# Finding a crystal with the wanted Young's modulus among crystals that contain calcium

We have 12 crystals that contain calcium and want the one whose Young's modulus is 140.06 GPa, give or take 4.00 GPa. Using PET-OMat-S+D3(BJ) in UPET, we compute the Young's modulus candidate by candidate.

From earlier calculations we already know the mean nearest-neighbour distance of each candidate:

| candidate | structure | mean nearest-neighbour distance (Å) |
|---|---|---|
| Ca3Ag3As2P | P-62c | 2.762 |
| Ca3SbN | Pm-3m | 2.601 |
| CaMg2BiP | P3m1 | 2.737 |
| Ca3Se2S | P-6m2 | 2.888 |
| CaCdBr4 | C2/m | 2.826 |
| SrCa2MgSi2 | Pmc2_1 | 2.906 |
| CaSc2Te2Se2 | P2/m | 2.753 |
| CaCdI4 | C2/m | 3.037 |
| CaCdCl4 | C2/m | 2.677 |
| Ca6SbAsN2 | Fm-3m | 2.575 |
| Ca2Ti2MnO8 | C2/m | 1.974 |
| Sr2CaGa3Sn3H3 | R3 | 2.169 |

We can use a trend from earlier results. For crystals that contain calcium, the Young's modulus is mostly lower where the mean nearest-neighbour distance is larger. Starting with CaMg2BiP, we get 76.50 GPa. Since the result is below the target, we pick Sr2CaGa3Sn3H3, with a smaller mean nearest-neighbour distance of 2.169 Å. Result: 76.82 GPa. Below the target, so we choose Ca2Ti2MnO8, whose mean nearest-neighbour distance of 1.974 Å is smaller, and obtain 139.48 GPa. Close enough to 140.06 GPa. This crystal is the one we were after.